Finding the strain along [0001] under uniaxial stress that gives WS2 (R3m) a wanted volume per atom

The aim is to find the strain along [0001] under uniaxial stress at which WS2 (R3m) has a volume per atom of 17.20 Å³, to within 0.01 Å³. Runs are made with PBE+D3(BJ) in GPAW. The available settings are -1.5, -1, -0.5 and 0 %. Runs at other values are not possible.

A first calculation at 0 % gives 17.35 Å³. Current value: too high. Because stretching a crystal usually gives it more volume, the search moves toward -0.5 %. Result: 17.27 Å³. A linear estimate through the two latest runs points to about -0.94 %. Taking the nearest setting, -1 %, we obtain 17.20 Å³. This is within the tolerance, so the search stops here.